Which of these 14 crystals that contain lithium has a longitudinal speed of sound of 4.0 km/s, within 0.1 km/s? To find out, we calculate the longitudinal speed of sound candidate by candidate, with r2SCAN in GPAW. For reference, we list the mean nearest-neighbour distance of each candidate. These values come from earlier calculations.

```json
[
  {"candidate": "LiCl (rock salt)", "mean nearest-neighbour distance (Å)": 2.5587},
  {"candidate": "KLiS (P6_3/mmc)", "mean nearest-neighbour distance (Å)": 2.7161},
  {"candidate": "LiBi (P4/mmm)", "mean nearest-neighbour distance (Å)": 3.2021},
  {"candidate": "Li4BrCl3 (Pm-3m)", "mean nearest-neighbour distance (Å)": 2.6107},
  {"candidate": "Li2AlPt (F-43m)", "mean nearest-neighbour distance (Å)": 2.6115},
  {"candidate": "CsLiS (P6_3/mmc)", "mean nearest-neighbour distance (Å)": 2.8534},
  {"candidate": "Li4Br3Cl (Pm-3m)", "mean nearest-neighbour distance (Å)": 2.7051},
  {"candidate": "Na3LiBr4 (Pm-3m)", "mean nearest-neighbour distance (Å)": 2.9299},
  {"candidate": "LiCdBi (half-Heusler)", "mean nearest-neighbour distance (Å)": 2.9681},
  {"candidate": "Li6MnCl8 (Fm-3m)", "mean nearest-neighbour distance (Å)": 2.5520},
  {"candidate": "NaLiCl2 (P4/mmm)", "mean nearest-neighbour distance (Å)": 2.6969},
  {"candidate": "LiLaCdSb2 (Pmmm)", "mean nearest-neighbour distance (Å)": 3.0311},
  {"candidate": "Li2ZnSiS4 (I-4)", "mean nearest-neighbour distance (Å)": 2.2391},
  {"candidate": "BaLi2Se2 (I4/mmm)", "mean nearest-neighbour distance (Å)": 2.7551}
]
```

The choice is guided by what earlier results show for crystals that contain lithium. Within this group, a larger mean nearest-neighbour distance mostly comes with a lower longitudinal speed of sound.

Our starting candidate is LiLaCdSb2. Its longitudinal speed of sound turns out to be 3.6 km/s.

This is too low, so we turn to a crystal with a smaller mean nearest-neighbour distance: LiCdBi, whose mean nearest-neighbour distance is 2.9681 Å. It gives 3.1 km/s.

The result for LiCdBi moved away from the target, against the rule of thumb, so the mean nearest-neighbour distance is not all that counts. We continue the search. Since the value is too low, the next candidate should have a smaller mean nearest-neighbour distance. We take BaLi2Se2, with 2.7551 Å, which gives 4.0 km/s.

Since this falls within the tolerance, this crystal is the answer, found after three runs.